The question is which biaxial strain in the (0001) plane gives YNbBe2Si2 (P-3m1) a density of 4.967 g/cm³, to within 0.010 g/cm³, and it is answered by PBEsol calculations in GPAW 26.7.0. Here the available settings are -2, -1, 0, +1 and +2 %, and results exist for no others.

At 0 %, the first run gives a value of 4.840 g/cm³.
As the value we have is too low, we use the fact that stretching a crystal usually lowers its density to decide where to go next. This points to -1 %, for which the calculation gives 4.905 g/cm³.
Taking the last two runs as points on a straight line puts the target at roughly -2.0 %. Running at -2 %, as near to that as the settings allow, gives 4.970 g/cm³.
The result agrees with 4.967 g/cm³ to within the tolerance, and no further runs are needed.